Finding the biaxial strain in the (0001) plane that gives LaNi5 (P6/mmm) the wanted strain normal to the plane

The question here is at which biaxial strain in the (0001) plane the strain normal to the plane of LaNi5 (P6/mmm) reaches −0.57 %, within 0.10 %. I answer it with calculations using PET-OMat-S in UPET. Runs are possible only at the following settings: -1.6, -0.8, +0.8 and +1.6 %.

Starting at −1.6 %, the calculation gives 1.20 %. The value so far is too high. Since a crystal that is stretched in a plane usually gets thinner across it, the next run moves to −0.8 %, which gives 0.60 %. The straight line through the two latest points crosses the target at roughly +0.76 %. At +0.8 %, the nearest setting, the value is −0.60 %. This lies within the tolerance of the target, so the search ends here.